For ZnS (wurtzite), which share of S replaced by P gives a maximum gap near the Fermi level of 0.91 eV, within 0.05 eV? I find out by running PBEsol calculations in GPAW 26.7.0. The crystal structures come from an earlier relaxation with PBE. Keep in mind that the calculations cover just 0, 5.56, 12.5 and 25 %. Values in between were not computed.

My first run, at 5.56 %, gives 1.75 eV. I am above the target and do not yet know in which direction to go. At 12.5 % I get 1.61 eV. I keep going the same way, to 25 %, since the last step was right but too short. It yields 0.93 eV. That is close enough to 0.91 eV, and the search ends.